**Matching a required formation energy within crystals of space group F-43m**

I want to find which of the 13 crystals of space group F-43m reaches a formation energy of -0.67 eV/atom, within 0.10 eV/atom. To answer this I calculate one candidate at a time with LDA in VASP 6.6.1.

For each candidate, the mean nearest-neighbour distance is known from earlier calculations:

| candidate | mean nearest-neighbour distance (Å) |
|---|---|
| GaAlSb2 | 2.6333 |
| TaAlCoAg | 2.6471 |
| MnAgPtSn | 2.7551 |
| CaY4CdSe8 | 2.7147 |
| HfNi5 | 2.4251 |
| Cu2AgSb | 2.7312 |
| BaNaZrTaO6 | 2.1664 |
| RbCaHfNbO6 | 2.1507 |
| TaMnAlIr | 2.6077 |
| MnCoAgSn | 2.6605 |
| KTlTeCl6 | 2.7247 |
| MgAl4CdO8 | 1.9279 |
| Be5Co | 2.1209 |

Among crystals of space group F-43m, a larger mean nearest-neighbour distance has mostly gone with a higher formation energy in earlier results, so I chose the next candidate on that basis.

1. Starting with GaAlSb2, I obtain a formation energy of -0.13 eV/atom.
2. That is too high, so the next candidate should have a smaller mean nearest-neighbour distance. I chose TaMnAlIr, whose mean nearest-neighbour distance is 2.6077 Å. It gives -0.60 eV/atom.

That matches the target of -0.67 eV/atom, and the search ends after two runs.